This section finds the pressure at which the band gap of CuBiF4 (R-3m) comes to 1.088 eV, within 0.010 eV, using calculations with r2SCAN in VASP. Calculations are available only at 0, 2.5, 5, 7.5 and 10 GPa.

The calculation at 0 GPa, the first in the series, gives 1.061 eV.

At the first setting, which lies at the edge of the range, the value was too low. The search continues on the only side left, with 5 GPa, and the result is 1.136 eV.

The last two runs, joined by a straight line, point to about 1.8 GPa. The nearest setting on offer is 2.5 GPa. It gives 1.134 eV.

No available setting meets the target of 1.088 eV. Its value lies between the results for the neighbouring settings 0 GPa and 2.5 GPa, but both miss the tolerance. The nearest is 0 GPa, at 1.061 eV, and a linear interpolation places the target at about 0.9 GPa.